Among 13 crystals that contain aluminium, the aim is to find one with a band gap of 0.936 eV, within 0.100 eV. The band gap is calculated with HSE06+D3(BJ)-ATM in the unnamed plane-wave code, one candidate at a time. Before these calculations, all structures had been relaxed with PBE. For each candidate the mean atomic mass is known in advance, as listed below.

```
candidate          mean atomic mass (u)
AlGa3SbAs2P (Cm)                     67
Y2ScAlN4 (R-3m)                      38
ScAl2InCd2O8 (Pm)                    40
Mg2Al3InO8 (Cm)                      27
Al2TlCuO4 (P-6m2)                    48
AlIn3As2P2 (Pmm2)                    73
Al2Ga2SbAs2P (P2)                    62
AlCuO2 (P6_3/mmc)                    31
AlGaIn5N7 (R3m)                      55
AlGaIn2O6 (Pm)                       42
Sc6AlN7 (C2/m)                       28
AlIn3As2P2 (Amm2)                    73
MgZnAl3InO8 (Cm)                     30
```

Earlier results for crystals that contain aluminium show that the mean atomic mass and the band gap mostly move in opposite directions. This trend guides the choice of candidates. Y2ScAlN4 is calculated first. The result is 1.282 eV. Too high a value calls for a higher mean atomic mass. The candidate AlGaIn2O6, with 42 u, is calculated next and gives 3.216 eV. Contrary to the expected trend, AlGaIn2O6 takes the value further from the target. This shows that the mean atomic mass is not the only factor. The search continues. Since the result is too high, a candidate with a higher mean atomic mass is chosen. AlGa3SbAs2P has a mean atomic mass of 67 u and gives 0.937 eV. With this result the sought crystal is found. The search is complete.